This search goes through 13 crystals of three elements to find one whose density of states near the Fermi level is 0.096 states/eV per atom, within 0.020 states/eV per atom. Candidates are run one at a time with rVV10 in VASP. To guide the choice, here is the mean atomic mass of every candidate, known before the search.

\begin{tabular}{lrr}
\hline
candidate & structure & mean atomic mass (u) \\
\hline
Ni2IrSi6 & P-3m1 & 53 \\
HfTiTe6 & Pm & 124 \\
Hf2CS2 & I4/mmm & 87 \\
PtSnTe4 & P-3m1 & 137 \\
VPtTe4 & P2/m & 126 \\
AlBAs2 & C2/m & 47 \\
B2AsN & C2/m & 28 \\
VSnTe4 & P2/m & 113 \\
TaSbS4 & P-6m2 & 72 \\
GeSn2C2 & R3m & 67 \\
ReMoO6 & Amm2 & 47 \\
Tl4BiSb3 & I4/mmm & 174 \\
ReSn2S6 & P-3m1 & 68 \\
\hline
\end{tabular}

In earlier results for crystals of three elements, the density of states near the Fermi level has mostly been higher where the mean atomic mass is higher, so the mean atomic mass serves as a guide for picking candidates.

Our first calculation, for ReSn2S6, gives a density of states near the Fermi level of 0.275 states/eV per atom.

Since the value is too high, we pick AlBAs2, whose mean atomic mass is lower at 47 u. The calculation gives 0.097 states/eV per atom.

That settles it after two runs: this crystal is the one we were looking for.